Biaxial strain in the (0001) plane required for a given minimum direct gap in AlH3 (R-3c)

At which biaxial strain in the (0001) plane does the minimum direct gap of AlH3 (R-3c) reach 2.367 eV, within 0.004 eV? This is determined by calculations with PBEsol in Quantum ESPRESSO. Calculations can be carried out at -0.75, 0, +0.75 and +1.5 % and at no other settings.

The search begins at +0.75 %, which gives 2.405 eV. The value is above the target. A second run at 0 % is made to find the direction and gives 2.433 eV. A straight line through the last two runs reaches the target at about +1.77 %. The nearest available setting, +1.5 %, gives 2.365 eV. This is within the tolerance, and the search ends.

The table below lists each run described above, in the sequence in which it was made.

\begin{tabular}{lr}
\hline
strain (\%) & minimum direct gap (eV) \\
\hline
0.75 & 2.405 \\
0 & 2.433 \\
1.5 & 2.365 \\
\hline
\end{tabular}